### Tuning the longitudinal speed of sound of YSb (rock salt) through the share of Y replaced by Sc

The longitudinal speed of sound of YSb (rock salt) should come to 4.400 km/s, within 0.020 km/s. I searched for the share of Y replaced by Sc that does this, using PBEsol in VASP. We can only run it at 0, 25, 50, 75 and 100 %.

The first run, at 50 %, gave 4.468 km/s.

That is too high. One run doesn't tell which way to go, so I ran a second one at 0 %. It gave 4.325 km/s.

A linear estimate from the last two runs puts the target near 26 %. I used 25 %, the closest setting available. The result was 4.409 km/s.

This lies within the tolerance of the target. The search took three runs.